The target is a volume per atom of 7.98 Å³ ± 0.06 Å³ for H9C14NO (P2_1/c). The required pressure is found from rVV10 runs in the unnamed plane-wave code. The accessible settings are restricted to 0, 1.5, 3, 4.5 and 6 GPa.

Starting at 0 GPa gives 9.26 Å³. With the value too high, the next step follows from physics: pressure lowers the volume per atom. Hence 3 GPa, giving 8.17 Å³. The direction is right, the step too small. At 6 GPa, further on, the result is 7.62 Å³. The linear estimate is about 4.0 GPa. Its nearest available setting, 4.5 GPa, returns 7.87 Å³. No setting meets the target of 7.98 Å³. It lies between the results for the neighbours 3 GPa and 4.5 GPa, both outside tolerance. 4.5 GPa comes closest, at 7.87 Å³, and a straight line between the two gives about 3.9 GPa.